A target static permittivity among crystals of space group P2_1/m

We seek a crystal with a static permittivity of 8.91, within 0.80, among 12 crystals of space group P2_1/m. Each candidate is calculated in turn with PBEsol, using VASP 6.6.1. The table below lists the band gap for each candidate. These values come from earlier calculations.

```
candidate    band gap (eV)
Li2H4BrClO2          4.989
Si2SnN4              2.193
TiSnO3               1.977
KBrO3                4.233
LaAlO3               4.339
LaScO3               3.819
PbSO3                3.267
BaSeO3               3.715
Hf2GeN4              1.532
SrSO3                4.333
CsClO3               5.498
Ba2BrClF2            4.808
```

In crystals of space group P2_1/m, the static permittivity and the band gap have mostly varied in opposite directions in earlier results. The search relies on this tendency when choosing candidates.

1. The calculation begins with LaScO3 and yields 15.43.
2. The target lies below this value. The next crystal should have a larger band gap, and Ba2BrClF2, at 4.808 eV, is chosen. Its result is 9.17.

With this result the sought crystal is found. The search is complete.